Calculations with PBEsol in VASP were used to determine the biaxial strain in the (001) plane at which the volume per atom of In3Au (C2/m) reaches 23.04 Å³, within 0.03 Å³. No settings other than -2.25, -1.5, -0.75 and 0 % were considered in the calculations.

The first run, at 0 %, gives 23.58 Å³. The next run used -1.5 %, which gave 23.21 Å³. This setting was chosen on the side indicated by physics, since stretching a crystal usually gives it more volume and the preceding value was too high. A straight line through the last two runs reaches the target at about -2.19 %. The nearest available setting is -2.25 %, which gives 23.04 Å³. The deviation from the target is within the tolerance. The search was therefore closed.